Identifying a crystal with a prescribed volume per atom among crystals of three elements

The goal was to identify which of 11 crystals of three elements has a volume per atom of 7.80 Å³ to within 0.50 Å³. For this purpose, the volume per atom was calculated with PET-MAD-S 1.6 in UPET, one candidate after another.

The mean atomic mass of each candidate is already known and is listed in the following table.

<table>
<tr><th>candidate</th><th>structure</th><th>mean atomic mass (u)</th></tr>
<tr><td>HfTeH2</td><td>P4/mmm</td><td>77</td></tr>
<tr><td>Ca2As2O7</td><td>C2/m</td><td>31</td></tr>
<tr><td>In4Sb3As</td><td>P-4m2</td><td>112</td></tr>
<tr><td>MgSc3Ag4</td><td>Im-3m</td><td>74</td></tr>
<tr><td>Ga3InAs4</td><td>P-43m</td><td>78</td></tr>
<tr><td>MgBe7C4</td><td>P-43m</td><td>11</td></tr>
<tr><td>Al2Ga5Ge</td><td>P3m1</td><td>59</td></tr>
<tr><td>Sc4N3F3</td><td>C2</td><td>28</td></tr>
<tr><td>TiPtGe</td><td>half-Heusler</td><td>105</td></tr>
<tr><td>TiAg4Se4</td><td>I-42m</td><td>88</td></tr>
<tr><td>Hf3Nb5C8</td><td>Amm2</td><td>69</td></tr>
</table>

Since earlier results for crystals of three elements show that a larger volume per atom is mostly found where the mean atomic mass is higher, the search was directed accordingly. For the first candidate, Al2Ga5Ge, we obtain a volume per atom of 21.84 Å³. As the value lies above the target, the search continued with MgBe7C4, which has a lower mean atomic mass of 11 u and gives 7.55 Å³. With agreement within the tolerance, this crystal is the one sought, found after two runs.